Among 13 crystals of three elements, we look for one with a minimum direct gap of 0.756 eV within 0.100 eV. RPBE calculations in VASP handle one candidate after the other. We take the crystal structures from relaxations carried out with PBEsol. The table below lists the mean atomic mass of each candidate, which is already known.

```
candidate  structure  mean atomic mass (u)
Ge2SeS            Cm                  64.1
Ca2GeO4       P2_1/c                  31.0
Al3Ga2Sb5         C2                  82.9
PtGeO3            Cc                  63.1
Al3As2P       Cmc2_1                  43.6
Zn2HgSe3        Imm2                  94.7
GaAlN2          P3m1                  31.2
ScTaO4         P-4m2                  48.3
ZrTiO4         P-4m2                  33.8
ScTaO4          P2/c                  48.3
Al4SiO8         C2/m                  20.3
Cs2SnBr6       Fm-3m                  96.0
YAlN2           P3m1                  36.0
```

This trend holds for crystals of three elements in earlier results: as the mean atomic mass gets higher, the minimum direct gap mostly gets smaller. It guides which candidate comes next. For Al3As2P, the first candidate, the calculation yields 2.071 eV. Since the value is too high, we move to a higher mean atomic mass and calculate Ge2SeS (64.1 u), which yields 0.287 eV. From a straight line through the last two points, the target lies at a mean atomic mass near 58.7 u. The nearest remaining crystal, PtGeO3 at 63.1 u, returns 0.750 eV. This crystal reaches the target of 0.756 eV within the tolerance, and the search stops.